Of 13 crystals that contain rubidium, which reaches a formation energy of -1.664 eV/atom, within 0.050 eV/atom? Calculations with r2SCAN in VASP 6.6.1 answer this, one candidate at a time.

For all candidates the mean atomic mass is known and listed below.

| candidate | mean atomic mass (u) |
|---|---|
| RbSe3Br (R3m) | 80.5 |
| RbZn2BBr2O3 (R32) | 48.3 |
| RbHgBr3 (cubic perovskite) | 105.2 |
| Rb2AgSbBr6 (Fm-3m) | 88.0 |
| RbInTe2 (I4/mcm) | 113.9 |
| RbAsO2 (Pbcm) | 48.1 |
| RbK3Sn2I12 (P1) | 109.1 |
| CsRbZrCl6 (F-43m) | 58.0 |
| RbV2BiO6 (I-42m) | 49.2 |
| Rb2TaAgS4 (Fddd) | 73.5 |
| RbCa4AsO3 (P-6m2) | 41.0 |
| RbCdBr3 (P6_3/mmc) | 87.5 |
| Rb4B4Se5S7 (P1) | 50.2 |

Within crystals that contain rubidium, earlier results show mean atomic mass and formation energy mostly rising together, a higher mean atomic mass with a higher formation energy. This guides the search.

First candidate: Rb4B4Se5S7. Its formation energy comes out as -0.788 eV/atom.

This is too high, so the next candidate has a lower mean atomic mass: RbCa4AsO3, with 41.0 u. It gives -2.119 eV/atom.

Following a linear estimate, the target should lie at a mean atomic mass of about 44.1 u. No remaining crystal is closer to this than RbAsO2, at 48.1 u. Its result is -1.677 eV/atom.

This meets the target within the tolerance, so the search ends here with this crystal.